Using Elk 10.4.9 with revPBE, we determined which strain along [001] under uniaxial stress brings the band gap of VCoSi (half-Heusler) to 0.491 eV, allowing a deviation of 0.007 eV. The crystal structures had previously been relaxed with PBE. Runs are available at 0, +1, +2 and +3 % and at no other settings.

The first run, at 0 %, gives 0.581 eV. Since the first run was made at an extreme setting and the value obtained was too high, the remaining settings all lie on one side. Of these, +2 % is the next, and it gives 0.511 eV. A straight line through the last two runs reaches the target at about +2.6 %. The nearest available setting is +3 %, which gives 0.476 eV. Neither +2 % nor +3 %, which are neighbours among the available settings, gives a result within the tolerance, although the target of 0.491 eV lies between the two. The closer is +3 %, at 0.476 eV. A straight-line estimate between the two results places the target at approximately +2.6 %.